**Which of the crystals that contain aluminium meets a target band gap?**

The aim is to identify, from 11 crystals that contain aluminium, a crystal whose band gap equals 0.331 eV with a tolerance of 0.060 eV. Candidates are calculated one after another with PW91 in GPAW 26.7.0.

The candidates are listed below together with their mean nearest-neighbour distance, as obtained in earlier calculations.

| candidate | mean nearest-neighbour distance (Å) |
|---|---|
| AlPt (CsCl type) | 2.680 |
| Y2AlGaO6 (R-3) | 1.983 |
| Al2GaSb2As (I-4m2) | 2.599 |
| Ti4Al3Si4Ge (C2) | 2.602 |
| Al2SbAs (Pmn2_1) | 2.530 |
| AlAs (zinc blende) | 2.480 |
| GaAlSb2 (P-4m2) | 2.688 |
| GaAlAs2 (R3m) | 2.484 |
| Al2SbP (Pmn2_1) | 2.454 |
| Al2GaInP4 (P3m1) | 2.410 |
| AlSb (wurtzite) | 2.686 |

Previous results for crystals that contain aluminium reveal an inverse correlation: those with a larger mean nearest-neighbour distance mostly exhibit a smaller band gap. This informs the order of evaluation. The first candidate, GaAlAs2, gives a band gap of 0.662 eV. As this exceeds the target, a crystal with a larger mean nearest-neighbour distance is chosen next: Al2SbAs, with 2.530 Å, which gives 0.970 eV. With Al2SbAs, the result diverges from the target despite the rule of thumb, suggesting that factors other than the mean nearest-neighbour distance also play a role. The search goes on. With the value too high, a larger mean nearest-neighbour distance is sought, and Ti4Al3Si4Ge (2.602 Å) is selected. It returns 0.000 eV. Joining the two most recent results with a straight line indicates a mean nearest-neighbour distance of roughly 2.577 Å. Al2GaSb2As, at 2.599 Å, is the closest remaining choice and returns 0.364 eV. Agreement with 0.331 eV is achieved within the tolerance, identifying this crystal as the one sought.